## Biaxial strain in the (001) plane needed to reach a target minimum direct gap in SrTe (rock salt)

The task is to find the biaxial strain in the (001) plane at which SrTe (rock salt) has a minimum direct gap of 2.12 eV, to within 0.01 eV. The calculations use PBEsol+SOC in FLEUR MaX-R8.1. The crystal structures were relaxed beforehand with PBEsol, a different method from the one used for the values here. For this question, results exist at -1.6, -0.8, 0, +0.8 and +1.6 % only.

Run one is made at 0 %. It gives 2.08 eV. Too low so far. A second point is needed to see the direction, and the run at +0.8 % gives 2.10 eV. A straight line through the last two runs reaches the target at about +1.60 %. The nearest available setting is +1.6 %, which gives 2.12 eV. The value is within the tolerance, which completes the search after three runs.